This section searches 8 crystals of space group P4mm for one with a net spin moment per atom of 0.84 μB, to within 0.05 μB. Candidates are calculated one at a time with PBE in FLEUR MaX-R8.1.

Earlier calculations give the density of states near the Fermi level for each candidate, as shown in the following table.

\begin{tabular}{lr}
\hline
candidate & DOS within 0.2 eV of the Fermi level (states/eV per atom) \\
\hline
ZnFeNiSn & 0.75 \\
Al2CoNi2Pt & 0.84 \\
FeCo3Ni3Pd & 1.16 \\
HfNbCr2N2 & 0.41 \\
MnFeCo3Pd3 & 0.94 \\
TiFeCoNi & 0.88 \\
Al3CoPtRh & 0.40 \\
MnNi3Pt3Ru & 1.26 \\
\hline
\end{tabular}

Among crystals of space group P4mm, earlier results show that those with a higher density of states near the Fermi level mostly also have a larger net spin moment per atom. This trend guided the choice of candidates.

1. As a starting point, FeCo3Ni3Pd is calculated, giving a net spin moment per atom of 1.28 μB.
2. This is too high, so a crystal with a lower density of states near the Fermi level is tried next: TiFeCoNi, whose density of states near the Fermi level is 0.88 states/eV per atom. It gives 0.82 μB.

With this result the search is complete: this crystal is the one that was looked for, and it took two runs to find it.